Calculations with LDA in the unnamed plane-wave code are used to find the strain along [010] under uniaxial stress at which the mean nearest-neighbour distance of Ge2Pb2Te3Se3 (Cm) matches 2.7552 Å, with a tolerance of 0.0009 Å. Runs were possible at 0, +1.5, +3 and +4.5 % only, and the discussion below is confined to these settings.

The search begins at 0 %, where the result is 2.7475 Å. At +3 %, the calculation gives 2.7600 Å. This setting was selected because the preceding value was too low and because stretching a crystal usually moves its atoms apart.

The straight line defined by the last two results crosses the target at roughly +1.8 %. The run at +1.5 %, the nearest setting, gives 2.7546 Å. As this value is within the tolerance of the target, the search is concluded, having required three runs in total.